# Tuning the band gap of ZrS2 (single layer) by strain along a shortest lattice vector under uniaxial stress

Target: a band gap of 1.121 eV ± 0.008 eV for ZrS2 (single layer). Parameter varied: strain along a shortest lattice vector under uniaxial stress. Method: PBE, GPAW. No setting other than -1.5, -0.75, 0, +0.75 and +1.5 % can be used in the runs.

The first run is made at 0 % and gives 1.189 eV. Above target, direction unknown. Second run at -0.75 %: 1.121 eV. That lies within the tolerance, and no further runs are needed.